**A target elastic constant C44 among crystals that contain aluminium**

The target is an elastic constant C44 of 35.1 GPa, within 4.0 GPa. The candidates are 12 crystals that contain aluminium. Each is calculated in turn with PET-OMat-S+D3(BJ) in UPET. Each candidate's volume per atom was calculated before. The values are listed here.

| candidate | structure | volume per atom (Å³) |
|---|---|---|
| AlInP2 | P-4m2 | 22.69 |
| Al4SeC2S | I-4 | 15.69 |
| Al6TeO12 | R-3 | 9.19 |
| GaAlP2 | R3m | 20.22 |
| YAlGa2N4 | I-4 | 12.63 |
| LiAlC | half-Heusler | 9.53 |
| Al2InP3 | P3m1 | 21.89 |
| Al3Ga5Se8 | P3m1 | 24.48 |
| ScAlIn2N4 | R3m | 11.21 |
| AlInSe3 | R3c | 22.73 |
| AlSb | zinc blende | 29.13 |
| AlGa3In2N6 | P31m | 12.61 |

For crystals that contain aluminium, volumes per atom and elastic constants C44 mostly move in opposite directions in earlier results. So a larger volume per atom points to a lower elastic constant C44. The choice follows this rule.

We start with AlGa3In2N6. The result is 76.0 GPa. The result lies above the target. So we move to a larger volume per atom. Al2InP3, with 21.89 Å³, gives 34.7 GPa. The result meets 35.1 GPa. So this crystal is the answer.